## The shear strain between [1-100] and [11-20] that gives MoN (NiAs type) a chosen Fermi velocity

For MoN (NiAs type), the aim is to locate the shear strain between [1-100] and [11-20] at which the Fermi velocity equals 6.985 ×10⁵ m/s within 0.010 ×10⁵ m/s. The runs below were done with PBEsol in GPAW 26.7.0. Calculations for this entry are available only at 0, +2.25, +4.5 and +6.75 %.

Starting at 0 %, the calculation gives 7.032 ×10⁵ m/s. Too high at the extreme setting, so the next run moves inward. At +4.5 % the result is 6.886 ×10⁵ m/s. A straight line through the last two runs reaches the target at about +1.4 %. The nearest available setting is +2.25 %, which gives 6.982 ×10⁵ m/s. This result lies within the tolerance, and the search ends.